# Selecting from crystals that contain oxygen by target band gap

Among 12 crystals that contain oxygen, the task is to find a crystal whose band gap is 1.42 eV to within 0.10 eV. The band gap is calculated with PBE, in GPAW 26.7.0, candidate by candidate.

The formation energy of each candidate, from earlier calculations, is listed below.

```
candidate    structure  formation energy (eV/atom)
TaNb3As4O20         Pm                       -1.93
SiGe2SnO8           P2                       -1.77
ScNbPb2O6         Amm2                       -2.30
HfSi3O8           C2/m                       -2.63
SrZr2SnO6         Pmm2                       -2.86
CaCuSO            Pmmm                       -1.17
TiO2            rutile                       -3.00
GePbS2O2          Cmmm                       -0.46
YZnAsO          P4/nmm                       -1.83
CoIrBi2O6         P4mm                       -0.77
SrHfO3          P4/mbm                       -3.31
YAlO3           I4/mcm                       -3.24
```

Earlier results for crystals that contain oxygen show that those with a higher formation energy mostly have a smaller band gap, which guides the choice. Candidate one is SrZr2SnO6: 2.99 eV. As the value is above the target, YZnAsO is chosen next for its higher formation energy of -1.83 eV/atom. It yields 1.22 eV. Drawing a straight line through the last two points gives a formation energy of roughly -1.95 eV/atom. Nearest among the rest is TaNb3As4O20 (-1.93 eV/atom), yielding 2.45 eV. Search closed without a match. On the results so far and the rule guiding the search, the wanted crystal should have a formation energy between -1.93 eV/atom and -1.83 eV/atom, but none of the untried candidates falls within that range. The nearest result was that of YZnAsO, at 1.22 eV.